Which of 10 sheets that contain tin has a density of states near the Fermi level of 0.16 states/eV per atom, within 0.01 states/eV per atom? The density of states near the Fermi level is calculated with r2SCAN+D3(BJ) in VASP, one candidate at a time.

Earlier calculations give the mean nearest-neighbour distance for each candidate, as follows.

```
candidate	form	mean nearest-neighbour distance (Å)
TaSnSe2S2	2 layers	2.523
VSnSe4	2 layers	2.553
NbSnS4	single layer	2.498
HfSnSe4	3 layers	2.676
HfSnTe2Se2	single layer	2.737
CuSnO2	3 layers	2.002
SnTeS	parallel, Te over Te	2.729
CdSnTeSe	3 layers	2.760
HfSnTe2S2	single layer	2.661
TiSnTe2Se2	2 layers	2.664
```

Among sheets that contain tin, those with a larger mean nearest-neighbour distance have mostly had a lower density of states near the Fermi level in earlier results, and the search uses this.

1. The search starts with TiSnTe2Se2, which gives 0.20 states/eV per atom.
2. Too high. Next is a crystal with a larger mean nearest-neighbour distance: HfSnTe2Se2, at 2.737 Å. It gives 0.16 states/eV per atom.

The result is within the tolerance. This crystal is the one sought, found after two runs.